The aim here is to find the thickness of a film with (110) faces at which the electron affinity of ZnSe (zinc blende) comes to 3.608 eV, within 0.010 eV. Each step is a TPSS calculation run in VASP 6.6.1. The geometries used here come from an earlier relaxation with r2SCAN. Calculations are available only at 6, 8, 10 and 12 Å, so the answer has to be one of these settings.

Starting at 10 Å, we find 3.689 eV. The result lies above the target, and the direction is not yet known, so we add a run at 12 Å. It gives 3.767 eV.

The last step went the wrong way, so the next run is at 6 Å, on the other side. It gives 3.517 eV. The results at 6 Å and 10 Å bracket the target. A run at 8 Å, between them, yields 3.611 eV. Since this is within the tolerance of the target value, the search is complete after four runs.